Among 9 crystals of four elements, a crystal with a bulk modulus of 124.88 GPa within 5.00 GPa is sought. The candidates are calculated one after another with PET-OMat-S in UPET 0.3.1. Values of the volume per atom are available from earlier calculations for all candidates and are collected in the table below.

```
candidate,structure,volume per atom (Å³)
ScAlIn2N4,Fmmm,11.595
Co3NiSb3As5,Pm,17.780
HfTiCo4Si4,Cmmm,13.126
MgCd2CuS4,P3m1,23.233
Al8Co3Cu3Rh2,Pmm2,12.718
B3SbAsP,Imm2,14.567
TiNbVN3,P-6m2,9.864
MnSnAs2O8,C2/m,13.569
Ba2Mg3Zr2Co2,P2/m,25.454
```

Earlier results indicate that, within crystals of four elements, the bulk modulus mostly falls as the volume per atom rises: those with a larger volume per atom have a lower bulk modulus. The search was directed on this basis. The search is begun with HfTiCo4Si4, giving 179.59 GPa. The value is too high, and Co3NiSb3As5, having a larger volume per atom of 17.780 Å³, is therefore examined. It gives 108.39 GPa. To raise the result, a crystal with a smaller volume per atom is selected: B3SbAsP (14.567 Å³). Its calculation yields 122.13 GPa. This crystal is therefore the one that was sought, and the search was concluded after three runs.